The goal is a volume per atom of 29.589 Å³, within 0.900 Å³, among 14 crystals of space group R-3m. We calculate candidates one by one with optB88-vdW in CP2K 2026.2. The table lists the mean atomic mass of each candidate, which is already known.

| candidate | mean atomic mass (u) |
|---|---|
| ZrHfO4 | 55.6 |
| Ta5Nb | 166.3 |
| ZrHfC2 | 73.4 |
| Si4Ge | 37.0 |
| Pb2TeSe | 155.2 |
| ZrTiN2 | 41.8 |
| ZnAl | 46.2 |
| NaHF2 | 15.5 |
| C | 12.0 |
| HfTi3N4 | 47.3 |
| In2Te3 | 122.5 |
| YTlSe2 | 112.8 |
| MgAl | 25.6 |
| AlCu | 45.3 |

For crystals of space group R-3m, earlier results link a higher mean atomic mass to a larger volume per atom in most cases, and we pick candidates accordingly.

The first candidate is In2Te3, and its volume per atom comes out as 32.510 Å³. Too high, so we pick ZrHfC2, with a lower mean atomic mass of 73.4 u, and get 12.842 Å³. From the last two points, a straight line gave about 115.2 u for the mean atomic mass at the target. YTlSe2, with 112.8 u, was nearest among those left and gave 29.331 Å³. That makes this crystal the one we want, and we stop here.